A crystal with a given density among crystals that contain vanadium

The task is to find, among 9 crystals that contain vanadium, a crystal whose density is 12.7 g/cm³ within 0.2 g/cm³. Each candidate is calculated in turn with PBEsol, using VASP 6.6.1. Known values of the mean atomic mass for the candidates are listed here.

```
candidate  structure  mean atomic mass (u)
VWN           P4/nmm                 82.93
KVCuN2         P-4m2                 36.32
VN             P-62m                 32.47
VCo2N3         P-3m1                 35.14
KVO2          P4/mmm                 30.51
BaSrZrVO6      F-43m                 46.31
VCr5Co4       P4/mmm                 54.67
V2Si2O7        Fd-3m                 24.55
VFe2Si       Heusler                 47.68
```

Guide for the search: in earlier results for crystals that contain vanadium, a higher mean atomic mass mostly came with a higher density.

First comes BaSrZrVO6, whose density is 6.0 g/cm³. Too low, so we move to a higher mean atomic mass. For VWN, with 82.93 u, the result is 12.6 g/cm³. That meets the tolerance. The search ends here after two runs.